To find the biaxial strain in the (0001) plane at which the band gap of GaInO3 (R32) comes to 2.831 eV (within 0.030 eV), I ran GLLB-SC calculations in GPAW 26.7.0. The crystal structures had been relaxed with PBE before these calculations. As for the grid, it covers -2.4, -1.2, 0, +1.2 and +2.4 % and nothing in between, since no other settings could be run.

A first run at -1.2 % yields 3.305 eV. That is too high, and one run doesn't show which way to go, so the second run is at +1.2 %. It gives 3.034 eV.

Linearly, the last two runs point to about +3.0 %. I used +2.4 %, the nearest setting, and got 2.846 eV. That matches 2.831 eV within tolerance, so the search is done.

If you want to check the numbers, every run is in the table below, in the order of the steps above.

```
strain (%)  band gap (eV)
-1.2                3.305
1.2                 3.034
2.4                 2.846
```